Using r2SCAN+rVV10 in VASP 6.6.1, we looked for the number of layers at which the electron affinity of WS2 (P6_3/mmc) comes to 3.99 eV, allowing a deviation of 0.01 eV. Each structure was first relaxed with rev-vdW-DF2, and these calculations started from the result. The available runs are restricted to 1, 2, 3 and 5 layers, and intermediate settings were not computed.

The first run, at 3 layers, gives 4.08 eV. As the result is too high and the direction is not yet known, a second run at 2 layers followed, giving 3.99 eV. The target, 3.99 eV, is thus reached within the tolerance after two runs, and the search ends.